We calculate the maximum zone-centre phonon frequency without LO shift of 12 crystals that contain indium one after the other with r2SCAN in VASP, until a value lies within 20.0 cm⁻¹ of 727.9 cm⁻¹.

For each candidate, the volume per atom is known from earlier calculations:

```
candidate	volume per atom (Å³)
GaIn4AsP4 (R3m)	25.17
InAu3 (Cu3Au type)	18.43
In3Sb2As (I-4m2)	32.93
GaInBi2 (P3m1)	35.42
AlIn (P4/mmm)	21.29
GaIn3N4 (P-43m)	14.50
ScInCu2O4 (P-3m1)	13.28
AlIn2As3 (Imm2)	26.42
GaIn2SbN2 (Imm2)	19.03
GaInS3 (R3c)	20.19
RbIn3Se2 (P6/mmm)	29.43
InAlSb2 (P-4m2)	32.22
```

Within crystals that contain indium, earlier results link a larger volume per atom to a lower maximum zone-centre phonon frequency without LO shift in most cases. Candidates are chosen with this in mind.

The search begins with GaIn3N4, which gives 611.4 cm⁻¹. Since the value is below the target, the next candidate has a smaller volume per atom: ScInCu2O4 at 13.28 Å³, giving 739.8 cm⁻¹. This crystal meets the target of 727.9 cm⁻¹, and the search stops here.